### Strain along [100] under uniaxial stress required for a target density of YRe2SiC (Cmcm)

The strain along [100] under uniaxial stress is sought at which YRe2SiC (Cmcm) has a density of 10.933 g/cm³ within 0.006 g/cm³. Each run is a PBEsol calculation in GPAW 26.7.0. The accessible settings are limited to -1.5, -0.75, 0, +0.75 and +1.5 %.

First run: 0 %, with 10.906 g/cm³. The current value is too low. It is known that stretching a crystal usually lowers its density, so the search moves to -1.5 % and obtains 10.961 g/cm³. A linear estimate from the last two runs puts the target near -0.74 %. The closest setting available is -0.75 %, which gives 10.934 g/cm³. This meets the target within the tolerance, and no further runs are needed.